The aim is to find the strain along [11-20] under uniaxial stress at which the uniaxial stress of Si7C (P3m1) equals 2.30 GPa to within 0.20 GPa. I use PBE calculations carried out with VASP. Only the settings -1.6, -0.8, +0.8 and +1.6 % could be computed, so the answer has to be chosen from among them.

The initial run at -0.8 % gives a value of -1.11 GPa.

At this point my result was too low. It is known that more stretching needs more tensile stress, so the next setting I chose was +0.8 %, and it yielded 1.09 GPa.

A straight line through the last two runs reaches the target at about +1.68 %. The nearest available setting is +1.6 %, which gives 2.17 GPa.

This is close enough to 2.30 GPa to meet the tolerance, and I stopped there.